NiCu3Ag2Sn2 (Pm): solving for the strain along [001] under uniaxial stress at a wanted mean nearest-neighbour distance

The aim is the strain along [001] under uniaxial stress at which NiCu3Ag2Sn2 (Pm) has a mean nearest-neighbour distance of 2.6467 Å (tolerance 0.0005 Å). Runs were done with PBEsol in SIESTA. Only 0, +1, +2 and +3 % can be run, and nothing in between.

A first run at +1 % yields 2.6505 Å.

The last value is too high, and stretching a crystal usually moves its atoms apart. The next setting is therefore 0 %, with a result of 2.6466 Å.

This meets the target within the tolerance. Total: two runs.